Searching among crystals that contain tantalum for a chosen density of states near the Fermi level

Which of these 11 crystals that contain tantalum has a density of states near the Fermi level of 0.429 states/eV per atom, within 0.010 states/eV per atom? To find out, we calculate the density of states near the Fermi level candidate by candidate, with r2SCAN in the unnamed plane-wave code.

From earlier calculations, the mean nearest-neighbour distance of each candidate is already known. The values are listed below.

```
candidate  structure  mean nearest-neighbour distance (Å)
TiTa2Si2      P4/mbm                                2.504
ScTa5          P-62m                                2.933
TaVSi2As2       P4mm                                2.559
HfTa2CrW2       C2/m                                2.712
TaNbC2         P-3m1                                2.270
HfTaGe        I4/mmm                                2.752
TaW2CN2         Amm2                                2.186
TiTaRe2         P4mm                                2.711
TaWGe           P3m1                                2.646
TaAl6Cu       P4/mmm                                2.746
Zr2TaSi2      P4/mbm                                2.592
```

For crystals that contain tantalum, earlier results suggest a simple trend: the mean nearest-neighbour distance and the density of states near the Fermi level tend to rise together, so a larger mean nearest-neighbour distance mostly means a higher density of states near the Fermi level. We let this trend guide the search.

Our starting candidate is Zr2TaSi2. Its density of states near the Fermi level turns out to be 0.382 states/eV per atom.

Since the value is too low, the next candidate should have a larger mean nearest-neighbour distance. We take TaWGe, with 2.646 Å, which gives 0.435 states/eV per atom.

The result lies within the tolerance, which makes this the crystal sought. No further candidates need to be checked.